We look for the biaxial strain in the (0001) plane at which the product of resistivity and mean free path of Y2C (R-3m) reaches 16.657 ×10⁻¹⁶ Ω m², within 0.020 ×10⁻¹⁶ Ω m², and answer this with PBEsol calculations in the unnamed code. At present the workflow accepts just the settings -3, -2, -1 and 0 %.

The first result is 17.431 ×10⁻¹⁶ Ω m², at −1 %. Since the value is too high and one point gives no direction, we make a second run at −3 %. It yields 16.644 ×10⁻¹⁶ Ω m². This falls within the tolerance, which completes the search in two runs.